Out of 10 crystals of space group I4/mmm, which one has a density of 12.2 g/cm³ (within 0.3 g/cm³)? To find out, we calculated the density for the candidates one after the other, using PBEsol in Quantum ESPRESSO. For every candidate the mean atomic mass is already known, and we list it here.

```json
[
  {"candidate": "Ba4Hf2TiSnO12", "mean atomic mass (u)": 63},
  {"candidate": "Ba2Fe2S2OF2", "mean atomic mass (u)": 56},
  {"candidate": "Ti2Ag", "mean atomic mass (u)": 68},
  {"candidate": "ZnGe4S5", "mean atomic mass (u)": 52},
  {"candidate": "NiCuIr2", "mean atomic mass (u)": 127},
  {"candidate": "Li5Br4F", "mean atomic mass (u)": 37},
  {"candidate": "Rb2SnBr4Cl2", "mean atomic mass (u)": 76},
  {"candidate": "BaMnSb2", "mean atomic mass (u)": 109},
  {"candidate": "WGe2", "mean atomic mass (u)": 110},
  {"candidate": "Sr4Sb2O", "mean atomic mass (u)": 87}
]
```

For crystals of space group I4/mmm, a higher mean atomic mass usually goes along with a higher density, based on earlier results. This helped us choose the next candidate.

For ZnGe4S5, our first candidate, we get a density of 4.6 g/cm³.

Since this is too low, the next candidate should have a higher mean atomic mass. We chose BaMnSb2 (109 u) and got 6.3 g/cm³.

The value is below the target, so we picked NiCuIr2, which has a higher mean atomic mass (127 u). Its result is 16.8 g/cm³.

A linear estimate based on the last two results gives a mean atomic mass of about 119 u. Of the remaining crystals, WGe2 is closest at 110 u, and its result is 12.2 g/cm³.

So this is the crystal we were looking for.